The question is which of 10 crystals of space group Pmm2 has a volume per atom of 12.12 Å³, within 0.40 Å³. The volume per atom is calculated with r2SCAN in VASP 6.6.1, one candidate at a time. The mean atomic mass is already known for every candidate, as listed below.

```
candidate     mean atomic mass (u)
Na2TaNbO6                     41.6
NiPdSi2                       55.3
GaCu6Sb                       71.6
Ag3Pd3Sn2                    110.0
GeSnPbC                      102.6
ZrTa2WSi4                     93.7
Sr2Ca2InBi                    96.5
Ba2LaCu2BiO7                  66.3
NbCrSiC                       46.2
InAg5Sn2                     111.4
```

What helps in picking candidates is that, for crystals of space group Pmm2, earlier results mostly pair a higher mean atomic mass with a larger volume per atom.

The first candidate is ZrTa2WSi4, and its volume per atom comes out at 16.21 Å³. To bring the value down, the next candidate needs a lower mean atomic mass. That is GaCu6Sb, with 71.6 u, which gives 13.31 Å³. Fitting a straight line to the last two results gives a mean atomic mass of about 62.5 u. The remaining candidate closest to that is Ba2LaCu2BiO7 (66.3 u), and it comes out at 15.16 Å³. That goes against the rule of thumb: Ba2LaCu2BiO7 is further from the target, so the mean atomic mass alone doesn't decide it. We are above the target, so I chose NiPdSi2, which has a lower mean atomic mass (55.3 u). The calculation gives 12.83 Å³. A straight line through the last two results puts the target at a mean atomic mass of about 51.9 u. Of the remaining candidates, NbCrSiC comes nearest (46.2 u), and it gives 12.38 Å³. So this crystal is the one, found after five runs.